To find the biaxial strain in the (001) plane that brings the volume per atom of MgF2 (rutile) to 11.27 Å³ (tolerance 0.03 Å³), we ran a series of PBE calculations in SIESTA. Within this study, runs can be made at -2, -1, 0, +1 and +2 % and at no other setting.

We started at +2 %, which gives 11.75 Å³. At this stage the result was too high. It is known that stretching a crystal usually gives it more volume, so 0 % was chosen next, giving 11.42 Å³.

From a straight line through the two most recent points, the target lies at roughly -0.9 %. At -1 %, the closest setting available, we obtain 11.28 Å³. No further settings were tried, as this value falls within the tolerance. The search thus required three runs.